To find a crystal among 12 crystals of space group P6_3/mmc with a density of 2.75 g/cm³, within 0.40 g/cm³, the candidates were calculated one by one with PBE, using VASP. The following table lists the known mean atomic mass of each candidate.

\begin{tabular}{lr}
\hline
candidate & mean atomic mass (u) \\
\hline
IrSn3 & 137 \\
Nb2B & 66 \\
Pd & 106 \\
ScAl3 & 31 \\
ZnBe2Se3 & 53 \\
Sc3Zr & 57 \\
Ni2Pt & 104 \\
Ir4Ru & 174 \\
Ti2TeS & 64 \\
Ni2Ge & 63 \\
Ce & 140 \\
Ge2SbO & 71 \\
\hline
\end{tabular}

Among crystals of space group P6_3/mmc, earlier results had shown that a higher mean atomic mass was mostly accompanied by a higher density. I used this to choose the next candidate.

1. The first candidate was Ni2Ge, whose density came out as 8.80 g/cm³.
2. Since the result was too high, the next candidate was chosen with a lower mean atomic mass. This was ScAl3 (31 u), which gave 3.00 g/cm³.

With this result the crystal being looked for had been found, after two runs.